The goal is to find, among 14 crystals of space group I-4m2, one with a maximum zone-centre phonon frequency without LO shift of 997.12 cm⁻¹ to within 30.00 cm⁻¹. We compute the maximum zone-centre phonon frequency without LO shift candidate by candidate, using MACE-MPA-0 in MACE.

Here is the mean atomic mass of each candidate, which is already known:

<table>
<tr><th>candidate</th><th>mean atomic mass (u)</th></tr>
<tr><td>NaAlH4</td><td>9.0</td></tr>
<tr><td>YGa2InN4</td><td>49.9</td></tr>
<tr><td>ErTaO4</td><td>68.7</td></tr>
<tr><td>GeSb2Se4</td><td>90.3</td></tr>
<tr><td>LaGeAs</td><td>95.5</td></tr>
<tr><td>ScTaO4</td><td>48.3</td></tr>
<tr><td>Ga3In2As5</td><td>81.3</td></tr>
<tr><td>Al2InP3</td><td>43.6</td></tr>
<tr><td>AlSb2AsP2</td><td>67.9</td></tr>
<tr><td>ZnCd2Se2S</td><td>80.0</td></tr>
<tr><td>In5Sb2As3</td><td>104.2</td></tr>
<tr><td>GeSn</td><td>95.7</td></tr>
<tr><td>YNbSi2O8</td><td>30.5</td></tr>
<tr><td>Sc2GeS4</td><td>41.5</td></tr>
</table>

So for crystals of space group I-4m2, earlier results say the mean atomic mass and the maximum zone-centre phonon frequency without LO shift mostly move in opposite directions. A higher mean atomic mass tends to mean a lower maximum zone-centre phonon frequency without LO shift, and we pick on that basis.

Our first calculation is for LaGeAs, which comes to 161.54 cm⁻¹.

This undershoots. The search turns to Al2InP3, whose mean atomic mass is lower at 43.6 u. The result is 427.05 cm⁻¹.

The result lies below the target. The next candidate therefore has a lower mean atomic mass, namely NaAlH4 at 9.0 u, and gives 1806.27 cm⁻¹.

A linear estimate from the last two results suggests a mean atomic mass of roughly 29.3 u. The nearest remaining candidate is YNbSi2O8, with 30.5 u, and it gives 993.50 cm⁻¹.

Here we have it: this crystal is the one we wanted.